The aim of this series of runs is to find the pressure at which the lattice parameter a of Al4SbPS3 (P-6m2) reaches 7.437 Å, within 0.008 Å. Each run is an r2SCAN+D4 calculation in the unnamed plane-wave code. Calculations in this data set can be run only at 0, 2, 4 and 8 GPa, and no intermediate settings are available.

The search begins at 0 GPa, where the result is 7.599 Å. The result up to here was too high. Given that pressure usually shortens the lattice parameters, the appropriate next setting was 4 GPa, and it gave 7.510 Å. Drawing a straight line through the two most recent results puts the target at about 7.3 GPa. The closest setting that can be used is 8 GPa, which gives 7.434 Å. With this the search was complete, since the result is within the tolerance.